# Screening crystals that contain vanadium by volume per atom

Among 9 crystals that contain vanadium, we look for one with a volume per atom of 14.977 Å³, to within 0.300 Å³. Each candidate is calculated in turn with PET-MAD-S 1.6, using UPET. We already know the mean atomic mass of all candidates, as follows.

```
candidate  structure  mean atomic mass (u)
NbV4Si3       I4/mcm                 47.62
VAl5            R-3c                 30.98
TaNb2V3N6       P31m                 50.30
Na4VSbAs4       I222                 56.44
Ba2VGaO6       Fm-3m                 49.13
ZrVSi         P4/nmm                 56.75
ScVC2           R-3m                 29.98
V2CN          P4/mmm                 31.98
V3B4            Immm                 28.01
```

We are guided by earlier results for crystals that contain vanadium, in which those with a higher mean atomic mass mostly show a larger volume per atom. We start with Na4VSbAs4, which gives 26.803 Å³. The result exceeds the target. Next comes VAl5, with a lower mean atomic mass of 30.98 u, and it gives 14.947 Å³. With this crystal the target of 14.977 Å³ is met, and the search ends after two runs.